LiI (wurtzite): the thickness of a film with (10-10) faces is sought at which the band gap equals 4.384 eV within 0.010 eV. Runs use PBE+D2 in ABINIT. The calculations use structures relaxed earlier with PBE. The available settings are limited to 4, 7.9, 11.9 and 15.8 Å.

Starting at 4 Å, the calculation gives 4.755 eV. Run one sat at the edge of the available settings and came out too high. With one side left to search, 11.9 Å is next. Result: 4.386 eV. This is within tolerance. The search ends.